### Search over pressure for a target volume per atom of Al2Cu3Rh3 (R-3m)

Calculations with PBE, performed in VASP, were used to establish at which pressure the volume per atom of Al2Cu3Rh3 (R-3m) came to 13.1 Å³ within a tolerance of 0.1 Å³. No settings other than 0, 2, 4 and 8 GPa could be used for the runs.

The first run, at 0 GPa, gave 13.6 Å³. The current value was too high, and because pressure lowers the volume per atom, the search turned to the side this implied. At 4 GPa the result was 13.3 Å³. The last two results, joined by a straight line, pointed to roughly 6.7 GPa. Since 8 GPa was the nearest available setting, the run was made there, giving 13.0 Å³. This value satisfied the tolerance set for the target, and the search finished after three runs in total.